Searching crystals of space group P3m1 for a wanted effective hole mass

Here the candidates are 8 crystals of space group P3m1, and the target is an effective hole mass of 0.14 mₑ within 0.01 mₑ. We compute it with rSCAN in VASP for one crystal at a time. The structures used here were not relaxed with the same method: they had been relaxed with r2SCAN beforehand. Earlier calculations give the minimum direct gap of each candidate, as listed in the table below.

```
candidate    minimum direct gap (eV)
Zn2BeS3                          3.4
LaLuO3                           4.8
AlIn2AsP2                        1.4
AlGaIn6N8                        0.7
Mg5Hg3SeS7                       0.9
AlGaInAs3                        0.6
Al3Ga3Sb5As                      0.4
Al3Ga3AsP5                       1.8
```

In earlier work on crystals of space group P3m1, crystals with a larger minimum direct gap mostly had a larger effective hole mass. We rely on this trend, within crystals of space group P3m1, to pick the next candidate. The first candidate is AlIn2AsP2, and its effective hole mass comes out as 0.21 mₑ. The value exceeds the target. Next is Mg5Hg3SeS7, with a smaller minimum direct gap, namely 0.9 eV. The calculation gives 0.47 mₑ. For Mg5Hg3SeS7 the rule of thumb fails, since its result lies further from the target. Other factors besides the minimum direct gap matter, and the search continues. Since the result is too high, a smaller minimum direct gap is required. The candidate AlGaInAs3 (0.6 eV) gives 0.13 mₑ. The search ends here, since this is the crystal we wanted.